At what strain along [001] under uniaxial stress does the uniaxial stress of GaAlN2 (P-4m2) reach -2.3 GPa, to within 0.6 GPa? We answer this with calculations using PET-MAD-S 1.6+D3(BJ) in UPET. We can carry out runs at -3, -1.5, +1.5 and +3 % and at no other settings.

The search opens with a run at -3 %, which gives -5.0 GPa. So far the value is too low. Physics gives a clear hint here: more stretching needs more tensile stress. Following that hint, we move to +1.5 % and obtain 3.1 GPa. The last two points, joined by a straight line, reach the target at about -1.5 %. At -1.5 %, the nearest setting, the result is -2.6 GPa. This is within the tolerance, and the search ends here after three runs.